## Strain along [110] under uniaxial stress required for a given density of LaAlGe (I4_1md)

The question is which strain along [110] under uniaxial stress brings the density of LaAlGe (I4_1md) to 5.53 g/cm³, within 0.01 g/cm³. It is answered by PBE calculations carried out with GPAW 26.7.0. Runs are available at -0.75, 0, +0.75 and +1.5 % and at no intermediate or further settings.

At +1.5 %, the first calculation gives 5.50 g/cm³. Because stretching a crystal usually lowers its density, a value that is too low indicates which side to search. The next setting was 0 %, and the result was 5.56 g/cm³. Drawing a straight line through the last two points puts the target near +0.75 %. The run at +0.75 %, the nearest available setting, gives 5.53 g/cm³. This is within the tolerance, so the search ends after three runs.